### Finding the biaxial strain in the (001) plane that gives RbOs2O6 (Fd-3m) the wanted density

Which biaxial strain in the (001) plane gives RbOs2O6 (Fd-3m) a density of 7.21 g/cm³, within 0.01 g/cm³? Calculations with PBEsol in VASP 6.6.1 will tell us. Before guessing, remember that the setting can only be -2.25, -1.5, -0.75 and 0 %, because those are the runs we are able to do.

Starting with −1.5 %, the result is 7.28 g/cm³. Here is the reasoning. The value is too high, and stretching a crystal usually lowers its density. Following that, we pick 0 % and get 7.15 g/cm³.

Drawing a straight line through these two points, the target falls at roughly −0.69 %. We go to −0.75 %, the closest setting we can use, and get 7.21 g/cm³. Here the result is inside the tolerance, and the search is done after three runs.